The target is a strain normal to the plane of 0.35 % for Hf2Se3S (P3m1), within 0.08 %. The setting to vary is the biaxial strain in the (0001) plane. Each run uses PBE+D3(BJ) in VASP 6.6.1. The available settings are -2, -1, +1 and +2 %. No others can be used.

The search begins at +1 %. This gives -0.41 %. The value so far is too low. We know that a crystal that is stretched in a plane usually gets thinner across it. The next setting is therefore -2 %. It gives 0.78 %.

A straight line through the last two runs reaches the target at about -0.9 %. The nearest available setting is -1 %. It gives 0.38 %. The result is close enough to 0.35 %. No further run is needed.